This study seeks the pressure that brings the shortest interatomic distance of Na (diamond) to 2.50 Å, within 0.03 Å, by means of PBEsol calculations with the unnamed code. Calculations could be carried out only at 0, 0.3, 0.7, 1.5, 3, 5, 7.5 and 10 GPa.

The search starts at 7.5 GPa and returns 2.56 Å. The current value is too high. As pressure usually brings the atoms closer together, the appropriate next setting is 10 GPa, for which the calculation returned 2.48 Å. The value thus meets the target of 2.50 Å within the stated tolerance, and the search ends here after two runs. From the interpolated results, exactly 2.50 Å corresponds to a setting of about 9.375 GPa.